**Screening crystals of space group Cmcm that contain carbon by volume per atom**

To find which of 11 crystals of space group Cmcm that contain carbon reaches a volume per atom of 13.47 Å³ (within 0.10 Å³), I calculated candidates one after the other using PBE+U in VASP 6.6.1.

Each candidate's mean atomic mass was known in advance:

```
candidate  mean atomic mass (u)
EuY2ReC7                   54.6
EuRe2SiC                  112.9
Eu3ReC7                    66.0
GdMn2GeC                   70.4
Gd2CO5                     50.8
GdFe2BC                    58.4
BaFe2C2O7                  32.1
Gd3WC7                     67.2
EuRu2PC                    79.4
Eu3WC7                     65.8
GdAlOs2C                  115.3
```

Earlier results for crystals of space group Cmcm that contain carbon show that those with a higher mean atomic mass mostly have a larger volume per atom as well, so I used that to guide the choice.

I started with GdAlOs2C, which gave 16.22 Å³. Since the result was too high, I moved to a crystal with a lower mean atomic mass, Gd3WC7 (67.2 u), and got 12.64 Å³. Drawing a straight line through the last two points suggests a mean atomic mass of roughly 78.4 u. The closest remaining candidate is EuRu2PC, at 79.4 u, which gave 15.40 Å³. A straight line through the last two results puts the target at a mean atomic mass of about 70.9 u. Of the candidates left, GdMn2GeC comes nearest (70.4 u), and it gave 14.61 Å³. Unfortunately, the search ended without finding it. What the results and the search rule point to is a mean atomic mass between 67.2 u and 70.4 u, and there is no untested candidate left in that range. The closest value was that of Gd3WC7, at 12.64 Å³.